Among 13 selenium-doped crystals, which has a change in volume per atom of 4.61 %, within 0.20 %? To find out, we calculated the change in volume per atom of one candidate at a time with r2SCAN in the unnamed code.

Earlier calculations give the distance to the site's neighbours of every candidate. These values are collected in the table below.

| candidate | crystal structure | defect | mean distance to neighbours (Å) |
|---|---|---|---|
| ZnSnP2 | I-42d | Se-doped, cell of 40 atoms | 2.56 |
| TiO2 | P4_2/mnm | Se-doped, cell of 48 atoms | 2.42 |
| AlCdBiTe | R3m | Se-doped, cell of 28 atoms | 2.65 |
| CuBS2 | I-42d | Se-doped, cell of 32 atoms | 2.07 |
| MgAl2O4 | spinel | Se-doped, cell of 56 atoms | 2.36 |
| MgZn2Cd2S5 | R3m | Se-doped, cell of 40 atoms | 2.49 |
| Cu2HgSiTe4 | I-42m | Se-doped, cell of 32 atoms | 2.51 |
| Cu2SiS3 | Cmc2_1 | Se-doped, cell of 36 atoms | 2.36 |
| AlInBiP | Pm | Se-doped, cell of 32 atoms | 2.71 |
| SrCu4As2 | R-3m | Se-doped, cell of 28 atoms | 2.51 |
| BeCd3S4 | P-43m | Se-doped, cell of 32 atoms | 2.29 |
| Na3InP2O8 | C2/m | Se-doped, cell of 42 atoms | 2.18 |
| GaIn3As2P2 | R3m | Se-doped, cell of 32 atoms | 2.66 |

Earlier results for selenium-doped crystals show that those with a larger distance to the site's neighbours mostly have a smaller change in volume per atom. We use this to guide the choice of candidates.

1. For the first candidate, Se-doped MgAl2O4, the calculation yields a change in volume per atom of 2.80 %.
2. Since the result is too low, we moved to a smaller distance to the site's neighbours and calculated Se-doped Na3InP2O8 (2.18 Å), obtaining 4.66 %.

This crystal is the one we were looking for, and the search ends here.